How the pressure sets the lattice parameter c of Ni6Cu2PdSn3 (P-3m1)

We look for the pressure that brings the lattice parameter c of Ni6Cu2PdSn3 (P-3m1) to 10.2553 Å, with a tolerance of 0.0060 Å. The calculations use PBEsol as implemented in GPAW. Runs can be carried out at 0, 1.5, 3, 4.5 and 6 GPa but not in between or beyond these settings.

The first run, at 0 GPa, gives 10.3157 Å. So far the value is too high. Since pressure usually shortens the lattice parameters, the next run moves to the side that this points to, with 3 GPa, and gives 10.2577 Å. This is close enough to the target of 10.2553 Å, within the tolerance, and the search ends after two runs.